## The density of CuPtTe2 (P4/mmm) as a function of share of Te replaced by S: locating a target value

Aim of this experiment: find the share of Te replaced by S that brings the density of CuPtTe2 (P4/mmm) to 10.2 g/cm³ (tolerance 0.1 g/cm³). Method: r2SCAN, as implemented in VASP. Each run must use one of the settings 0, 25, 50, 75 and 100 %. Other settings are not available.

At 25 %, the first calculation gives 9.9 g/cm³. This is too low, and one point alone does not tell us which way to move. The second run, at 0 %, gives 10.2 g/cm³. With this, the target of 10.2 g/cm³ is met within the tolerance, and the search stops.